There are 13 candidates, all crystals that contain oxygen. The goal is a band gap of 5.93 eV, with a tolerance of 0.20 eV. Calculations use r2SCAN in VASP 6.6.1, one crystal at a time. Known values of the mean nearest-neighbour distance, from earlier calculations, are as follows:

```
candidate,structure,mean nearest-neighbour distance (Å)
RuWO4,I4_1md,1.933
Y2CuAgO4,P-3m1,2.022
Sr3Sc2ZrO9,P-3m1,2.225
Ba2SrHf3O9,Cmmm,2.237
Li4V2WMoO8,P-1,2.030
ScNbO4,I4_1/a,1.932
HfSiGe2O8,Pm,1.866
Mg2SiO4,spinel,1.778
CaAl2O4,P2_1/m,1.947
CaIrO3,Cmcm,2.079
GaPO4,P3_121,1.580
GeS2O6,P2_1/c,1.586
Ca3ZnO,Pm-3m,2.606
```

For crystals that contain oxygen, mean nearest-neighbour distance and band gap tend to move in opposite directions. Earlier results show a larger mean nearest-neighbour distance mostly paired with a smaller band gap. This steers the choice.

The first candidate is CaAl2O4. Its band gap comes out at 5.66 eV. Too low. ScNbO4, with a smaller mean nearest-neighbour distance of 1.932 Å, comes next. It yields 3.81 eV. The result for ScNbO4 moved away from the target. This goes against the rule of thumb. The mean nearest-neighbour distance alone does not decide the outcome. To raise the result, a crystal with a smaller mean nearest-neighbour distance is selected: Mg2SiO4 (1.778 Å). Its calculation yields 5.98 eV. This is the crystal that was looked for. The search took three runs.